Aim of this series: pick out, from 14 crystals of space group C222, a crystal with a formation energy of -0.85 eV/atom within 0.02 eV/atom, calculating one candidate at a time with PET-OMat-S in UPET. The table below records the mean nearest-neighbour distance of the candidates, taken from earlier calculations.

| candidate | mean nearest-neighbour distance (Å) |
|---|---|
| HfTa2Si6 | 2.60 |
| ZrTaW2Si8 | 2.55 |
| ZrHf2TaSi8 | 2.62 |
| Ta2WSi6 | 2.56 |
| MgZn4CdSe2S4 | 2.42 |
| NiCuSn8 | 2.75 |
| Ta2CrSi6 | 2.52 |
| Hf2TaSi2Ge4 | 2.66 |
| Na4Au3PdPb4 | 2.96 |
| CoAuSn8 | 2.73 |
| Ta2MoSi6 | 2.56 |
| PdPtSn8 | 2.83 |
| NiAgSn8 | 2.75 |
| V3Si4As2 | 2.50 |

For crystals of space group C222, earlier results showed mean nearest-neighbour distance and formation energy rising together: where the mean nearest-neighbour distance was larger, the formation energy was mostly higher as well. The candidates were chosen accordingly.

The search began with Na4Au3PdPb4. Result: -0.26 eV/atom.

To bring the value down toward the target, a smaller mean nearest-neighbour distance was tried: ZrTaW2Si8, at 2.55 Å, which gave -0.36 eV/atom.

Above target, so the search went to MgZn4CdSe2S4, whose mean nearest-neighbour distance of 2.42 Å is smaller. Result: -0.84 eV/atom.

That matched the target of -0.85 eV/atom within the tolerance, and the search among crystals stopped here.